# Biaxial strain in the (001) plane needed for a chosen density in TaNbO5 (P2_1/m)

Which biaxial strain in the (001) plane brings the density of TaNbO5 (P2_1/m) to 5.90 g/cm³? We accept results within 0.01 g/cm³. Each run is done with VASP at the PBEsol level. The list of possible settings is fixed: 0, +1.2, +2.4 and +3.6 %. Runs at other settings are not possible.

At 0 %, the first calculation gives 6.09 g/cm³.
The search stands at a value that is too high. It is known that stretching a crystal usually lowers its density. Following that, the next setting is +2.4 %. It gives 5.89 g/cm³.
This matches 5.90 g/cm³ within the tolerance. No further runs are needed.